Finding the pressure that gives AlBiO3 (R3c) a chosen density

The question here is at which pressure the density of AlBiO3 (R3c) reaches 8.536 g/cm³, to within 0.030 g/cm³. We answer it with PET-OMat-S calculations in UPET 0.3.1. Any answer must be taken from the settings that can actually be run, which are 0, 2.5, 5 and 10 GPa.

A first calculation at 2.5 GPa yields 8.441 g/cm³. The current value is too low. It is known that pressure raises the density, so 10 GPa is the sensible next step. The run at 10 GPa gives 8.850 g/cm³.

On a straight line through the two most recent points, the target would be met at about 4.2 GPa. The closest available setting, 5 GPa, gives 8.588 g/cm³. None of the available settings is within the tolerance. The target, 8.536 g/cm³, falls between the results for 2.5 GPa and 5 GPa, and these two are neighbours. Of the two, 5 GPa is closer, with 8.588 g/cm³. Drawing a straight line between the two results gives about 4.1 GPa for the target.